The task: find, among 11 crystals of four elements, one with a longitudinal speed of sound of 5.01 km/s, to within 0.10 km/s. Each candidate is calculated separately with MACE-MPA-0 in MACE.

The mean atomic mass is already known for each candidate. The table lists it.

```
candidate	structure	mean atomic mass (u)
AlGa2InSe6	Cm	75.51
ScGaCu2O4	P-6m2	38.22
Sr2TiIrS6	I4/m	60.77
NiAg2PtSi4	Pm	72.73
HfWSiGe	Pmmm	115.76
Al2B2Sb3P	Fmm2	58.98
Zr4CoNi3Si4	Pm	59.35
CoNi2Ru2Si10	R3m	43.95
Sr3Ti2RuO9	P-3m1	40.24
HfMoCN	R3m	75.11
ScAlBi2O6	P4/mmm	58.59
```

We use a trend from earlier results. In crystals of four elements, the longitudinal speed of sound is mostly lower when the mean atomic mass is higher. First candidate: CoNi2Ru2Si10. Result: 6.12 km/s. Since the result is too high, we choose a crystal with a higher mean atomic mass. This is Sr2TiIrS6, at 60.77 u. Its result is 4.98 km/s. This crystal meets the target of 5.01 km/s. The search ends after two runs.